The question is which pressure gives ZnSiN2 (P-6m2) a volume per atom of 10.7 Å³, within a tolerance of 0.1 Å³. Each step is a calculation with LDA, carried out in CP2K 2026.2. Because runs can only be performed at 0, 1.5, 3 and 6 GPa, the question comes down to choosing among these settings.

At 0 GPa, the opening run comes out at 11.4 Å³. It is known that pressure lowers the volume per atom. Since the value found so far is too high, the search shifts accordingly to 3 GPa, where the result is 11.0 Å³.

Fitting a straight line to the last two points puts the target near 5.3 GPa. At 6 GPa, the nearest setting available, the result is 10.7 Å³. That falls inside the tolerance, which brings the search to a close.